The goal is a transverse speed of sound of 1.907 km/s, within 0.100 km/s. The candidates are 13 crystals that contain tin. We compute them one by one using SevenNet-0 in SevenNet. From earlier calculations, we already know the volume per atom of each candidate. Here they are.

```
candidate,structure,volume per atom (Å³)
Zr2SiSnO8,I-4m2,12.53
CoCuAuSn,Pmmm,15.63
TiSnPb2O6,Fm-3m,13.27
Sr3HfSn2O9,P4/mmm,14.02
NbVSn2O8,Immm,12.12
Sn3PbS4,Pm-3m,25.47
CuSi2SnO6,C2/c,13.24
Mg4SiGeSn2N8,P1,12.88
SnSiO4,I4_1/amd,11.08
MnRuSn4,I422,20.43
Cu4SiSnO8,C2/m,10.90
FeSnBi2O6,R3,13.98
Sn2TeSe,R-3m,30.20
```

For crystals that contain tin, a larger volume per atom mostly goes with a lower transverse speed of sound. That is what earlier results show. So it guides which candidate we pick.

The first candidate is Cu4SiSnO8. Its transverse speed of sound comes out at 2.458 km/s. Above target. We go to Sr3HfSn2O9, with its larger volume per atom of 14.02 Å³, and get 3.605 km/s. The rule of thumb fails for Sr3HfSn2O9. Its result is further from the target. The volume per atom is only part of the picture. To bring the value down, Sn3PbS4 is taken next, with a larger volume per atom of 25.47 Å³. It gives 1.895 km/s. This is close enough to 1.907 km/s. So this crystal is the one we wanted.